Matching a required density among crystals that contain oxygen

Which of 11 crystals that contain oxygen has a density of 7.10 g/cm³, within 0.10 g/cm³? The density is calculated with PET-OMAD-S+D3(BJ) in UPET, one candidate at a time.

Known values of the mean atomic mass for all candidates:

| candidate | structure | mean atomic mass (u) |
|---|---|---|
| Au2O | Pn-3m | 136.65 |
| GaInO3 | R3c | 46.51 |
| GeO2 | rutile | 34.88 |
| FeC5O5 | C2/c | 17.81 |
| TaVO5 | P2_1/m | 44.56 |
| ZrMo2O8 | P-3m1 | 37.37 |
| WMo3O8 | P-6m2 | 49.97 |
| GaInO3 | R-3 | 46.51 |
| KNbO3 | P4mm | 36.00 |
| Cs2LiVO4 | Cmc2_1 | 48.46 |
| MoO3 | Ama2 | 35.99 |

For crystals that contain oxygen, earlier results link a higher mean atomic mass to a higher density in most cases. The choice of the next candidate follows this trend.

The calculation for TaVO5 comes first and yields 5.85 g/cm³. The value is too low. With a higher mean atomic mass of 49.97 u, WMo3O8 is next and gives 7.41 g/cm³. To lower the result, a crystal with a lower mean atomic mass is taken: GaInO3 (R3c) (46.51 u). Its result is 7.10 g/cm³. This crystal meets the target of 7.10 g/cm³ within the tolerance and is the one that was looked for.